### Finding the biaxial strain in the (0001) plane that gives Si3Ge3N8 (R3) a chosen minimum direct gap

The question is which biaxial strain in the (0001) plane brings the minimum direct gap of Si3Ge3N8 (R3) to 5.431 eV, within 0.020 eV. Calculations with evGW0@r2SCAN in VASP answer it. The geometries are PBEsol-relaxed. Runs are possible only at -1.5, -0.75, 0, +0.75 and +1.5 %.

First setting: 0 %. Result: 5.257 eV. The value is too low, and one run gives no direction. So the next run is at -1.5 %. It gives 5.479 eV. The runs at -1.5 % and 0 % bracket the target. So -0.75 %, in between, comes next. It gives 5.393 eV. The results for -1.5 % and -0.75 % straddle 5.431 eV. These settings are neighbours. Neither result is close enough. -0.75 % gives the nearest value, 5.393 eV. A straight line between the two results meets the target near -1.08 %.